Searching crystals that contain tin for a chosen minimum direct gap

Using the unnamed code with HSE06, the minimum direct gap is calculated for one candidate at a time, to find which of 16 crystals that contain tin has a value of 2.938 eV, within 0.100 eV. From previous calculations, the mean nearest-neighbour distance is known for all of the candidates. These values are collected in the table.

```
candidate          structure  mean nearest-neighbour distance (Å)
SnO2                  rutile                                 2.06
MgSn3C4N8               R-3m                                 1.53
Ba3Ti2SnO9             P-3m1                                 2.15
CdSnO3                   R-3                                 2.08
ZnAg2SnS4                I-4                                 2.42
BeAg2SnS4                I-4                                 2.27
MgSnO3                   R-3                                 2.03
Cu2ZnSnS4                I-4                                 2.35
Sn2Pb3Se5               R-3m                                 3.05
CdSnO3                   R3c                                 2.08
Ag2SnTe2Se            Cmc2_1                                 2.69
Cu2ZnSnSe4             I-42m                                 2.46
BaSnO3      cubic perovskite                                 2.23
TiSnO4                I4_1md                                 1.96
GeSnO4                I4_1md                                 1.90
SnPb3Te4                C2/m                                 3.21
```

Among crystals that contain tin, the minimum direct gap has mostly been found to decrease as the mean nearest-neighbour distance becomes larger in earlier results, so this helped decide which candidate to try next.

1. The first candidate is MgSnO3, and its minimum direct gap comes out as 4.824 eV.
2. This is too high, so the next candidate has a larger mean nearest-neighbour distance: Ag2SnTe2Se, with 2.69 Å. It gives 0.605 eV.
3. The last two results give a straight line. The target lies at a mean nearest-neighbour distance of about 2.33 Å. Of the candidates left, Cu2ZnSnS4 is closest (2.35 Å). It gives 1.434 eV.
4. Since the result is below the target, a crystal with a smaller mean nearest-neighbour distance is chosen next. This is SnO2, whose mean nearest-neighbour distance is 2.06 Å, and it gives 2.927 eV.

This is within the tolerance of the target, so this crystal is the one that was looked for.